**Target minimum direct gap of TiSiC2 (R3m): scan over strain along [0001] under uniaxial stress**

We searched for the strain along [0001] under uniaxial stress that brought the minimum direct gap of TiSiC2 (R3m) to 1.682 eV, within 0.005 eV, using r2SCAN+D3(BJ)-ATM calculations in the unnamed code. Runs were limited to -1.6, -0.8, 0, +0.8 and +1.6 %, and the answer was sought among these settings only.

At 0 %, the first calculation gave 1.653 eV. This came out too low, but one run alone did not show the direction, so a second run followed at +1.6 %, giving 1.599 eV. From the last two runs, a linear estimate placed the target near -0.86 %. We used the closest available setting, -0.8 %, and obtained 1.679 eV. This was within the tolerance, and the search ended there.